**Searching crystals of space group P-1 for a wanted band gap**

Here we search 16 crystals of space group P-1 for one whose band gap comes to 1.6 eV within 0.1 eV. Calculations with PBE in VASP are run for one candidate at a time. The table below lists the formation energy for each candidate, taken from earlier calculations.

| candidate | formation energy (eV/atom) |
|---|---|
| ScAlBr4Cl2 | -1.494 |
| NaLiAg8Cl10 | -0.716 |
| In2AsO5 | -1.383 |
| HfSiGeSnO8 | -2.243 |
| V4AgBiO12 | -2.045 |
| Nb4AgBiO12 | -2.268 |
| Bi3SbO7 | -1.337 |
| CaZnPt2F12 | -2.034 |
| MgZnH4Se2O10 | -1.147 |
| ScAlBr2Cl4 | -1.609 |
| TaNbRe2Si8 | -0.408 |
| Na4Ta3SbO12 | -2.396 |
| ZrHfCoP | -0.949 |
| Te3SeO12 | -0.615 |
| ZrHf3O8 | -3.491 |
| LaMnFeIr2As12 | -0.487 |

Among crystals of space group P-1, earlier results show that the band gap is mostly smaller when the formation energy is higher. This guided which candidate we tried. First we calculate ZrHfCoP, which gives 0.0 eV. This is too low, so we next take a crystal with a lower formation energy: V4AgBiO12, whose formation energy is -2.045 eV/atom. It gives 1.5 eV. This crystal is therefore the one we set out to find, with 1.6 eV as the target, and no further candidates needed checking.